### Minimum direct gap among crystals that contain potassium

Question: which of 8 crystals that contain potassium has a minimum direct gap of 3.510 eV, within 0.080 eV? The minimum direct gap is calculated with SCAN in GPAW, one candidate at a time. Structures: relaxed first with PBE, a separate method. Candidates and their known mean atomic mass:

| candidate | structure | mean atomic mass (u) |
|---|---|---|
| KAs4IO6 | P6/mmm | 46.81 |
| K3ScI6 | Fm-3m | 92.37 |
| KAg2PS4 | I-42m | 51.76 |
| KTaAg2S4 | I-42m | 70.50 |
| KAg2SbS4 | I-42m | 63.10 |
| KNbO3 | Amm2 | 36.00 |
| Rb2K2Se3S3 | Cm | 58.22 |
| K2TaSbO6 | Fm-3m | 47.69 |

In crystals that contain potassium, the minimum direct gap is mostly smaller where the mean atomic mass is higher. Earlier results show this, and we use it to choose.

KTaAg2S4 is calculated first. It gives 1.495 eV. The last result is too low. So a crystal with a lower mean atomic mass is next: KNbO3, with 36.00 u. It gives 3.553 eV. That is close enough to 3.510 eV. This crystal is the answer.